Finding a suitable effective electron mass among crystals that contain oxygen

Here the question is which of 9 crystals that contain oxygen reaches an effective electron mass of 1.35 mₑ, within 0.10 mₑ. The candidates are calculated with r2SCAN+rVV10 in the unnamed code, one at a time. The crystal structures were relaxed beforehand with r2SCAN, a different method from the one used for these values. Each candidate's minimum direct gap has been calculated before, and the values are summarised below.

| candidate | structure | minimum direct gap (eV) |
|---|---|---|
| LaMnSbO | P4/nmm | 1.04 |
| LaMnBiO | P4/nmm | 0.93 |
| LaMnAsO | P4/nmm | 1.24 |
| Si3Sn9O16 | C222 | 1.52 |
| Y4PIO4 | C2/m | 1.10 |
| TaVMoO8 | Cm | 1.86 |
| Sr2NiTeO6 | C2/m | 1.65 |
| Al2GeO4F2 | Pnma | 5.19 |
| LaMnPO | P4/nmm | 1.21 |

The choice is guided by earlier results for crystals that contain oxygen. In these, a larger minimum direct gap mostly comes with a smaller effective electron mass. Our first choice is Y4PIO4, and its effective electron mass turns out to be 1.69 mₑ. Too high. LaMnPO, with a larger minimum direct gap of 1.21 eV, comes next. It yields 3.35 mₑ. Contrary to the rule of thumb, LaMnPO takes us further from the target. This shows that the minimum direct gap is not the only thing that matters, and we go on. Since the value exceeds the target, I took TaVMoO8, whose minimum direct gap is larger at 1.86 eV. The result was 1.24 mₑ. Joining the last two results with a straight line points to a minimum direct gap near 1.83 eV. The closest remaining candidate is Sr2NiTeO6, at 1.65 eV, which yields 1.33 mₑ. Since the result lies within the tolerance of the target, this is the crystal we were searching for.